Adjusting the pressure to set the lattice parameter c of TiTaRu2 (P4/mmm)

The search concerned TiTaRu2 (P4/mmm): at which pressure would its lattice parameter c be 6.2427 Å, within 0.0030 Å? It was carried out with r2SCAN in VASP. Calculations could be performed at 0, 2, 4 and 8 GPa, and at these settings alone.

Starting at 0 GPa, the calculation gave 6.2587 Å. The current result was too high. As pressure usually shortens the lattice parameters, the setting was moved to 2 GPa, where the value came out at 6.2415 Å. It fell within the tolerance, so the search stopped at this point. Between the runs, a value of exactly 6.2427 Å was estimated to lie at about 1.86 GPa.